## Selection of a crystal from crystals that contain tantalum by its minimum direct gap

The aim is to find which of 15 crystals that contain tantalum has a minimum direct gap of 1.946 eV within 0.100 eV. Calculations with PBE in GPAW treat the candidates one after the other. Earlier calculations give the following values of formation energy for the candidates.

<table>
<tr><th>candidate</th><th>formation energy (eV/atom)</th></tr>
<tr><td>KTaO3 (cubic perovskite)</td><td>-2.6437</td></tr>
<tr><td>MgHfTa2O8 (C2)</td><td>-2.9284</td></tr>
<tr><td>YTaO4 (P2_1/c)</td><td>-3.1993</td></tr>
<tr><td>TaV2SbO10 (Pm)</td><td>-2.0800</td></tr>
<tr><td>LiTaO3 (P4/mbm)</td><td>-2.5995</td></tr>
<tr><td>Ba2YTaO6 (Fm-3m)</td><td>-3.1582</td></tr>
<tr><td>NaTaO3 (P4/mbm)</td><td>-2.6257</td></tr>
<tr><td>TaInSi2O8 (I-4m2)</td><td>-2.4220</td></tr>
<tr><td>TaSbO5 (C2/m)</td><td>-2.0121</td></tr>
<tr><td>LuTaO4 (P2_1/c)</td><td>-3.1745</td></tr>
<tr><td>Ta2Zn2O7 (Fd-3m)</td><td>-2.1308</td></tr>
<tr><td>Ba2TaAsS6 (R-3)</td><td>-1.1744</td></tr>
<tr><td>Ba2TaBiO6 (Fm-3m)</td><td>-2.4940</td></tr>
<tr><td>ScTaO4 (P2/c)</td><td>-3.1774</td></tr>
<tr><td>LuScTa2O8 (P2)</td><td>-3.1781</td></tr>
</table>

The choice of candidates follows a trend seen in earlier results for crystals that contain tantalum. In these, a higher formation energy usually comes with a smaller minimum direct gap.

LiTaO3 comes first, with a calculated minimum direct gap of 2.741 eV. A higher formation energy should lower the result, so we calculate Ta2Zn2O7, with -2.1308 eV/atom, and find 1.926 eV. The crystal thus meets the target of 1.946 eV, and no further candidate is needed.